Among 16 crystals that contain tin, the aim is to find one with an effective electron mass of 0.168 mₑ, within 0.020 mₑ, by calculating the effective electron mass with optB88-vdW in VASP for one candidate after another. The crystal structures had been relaxed with PBEsol before these calculations. For each candidate, earlier calculations give the band gap shown in the table.

| candidate | structure | band gap (eV) |
|---|---|---|
| ZnSnO3 | R-3 | 1.5 |
| ZrHfSn2O8 | P-1 | 2.7 |
| ZrSnPb2O6 | I4/m | 2.4 |
| Zr2HfSnO8 | P-1 | 2.7 |
| HfZn2SnO6 | R3 | 2.8 |
| Ge2SnN4 | Pm | 1.1 |
| Ce2SnO6 | P-3m1 | 1.5 |
| MgCu2SnS4 | I-4 | 0.4 |
| Hf2SnO6 | P-3m1 | 2.7 |
| Hf2TiSnO8 | Immm | 1.9 |
| LaNbSn2O6 | Fm-3m | 1.3 |
| SiGe4SnN8 | Pm | 1.8 |
| MgSnO3 | R-3 | 2.8 |
| CaSnO3 | R-3 | 3.2 |
| CdSnO3 | R-3 | 1.2 |
| Lu2Sn2O7 | C2/m | 2.6 |

Earlier results for crystals that contain tin show that those with a larger band gap mostly have a larger effective electron mass, which guides the choice among these candidates.

Calculated first, MgCu2SnS4 gives 0.104 mₑ.

With the result below the target, Ge2SnN4 is chosen for its larger band gap of 1.1 eV. It gives 0.186 mₑ.

Since this is within the tolerance of the target value, this crystal is the one that was looked for, found after two runs.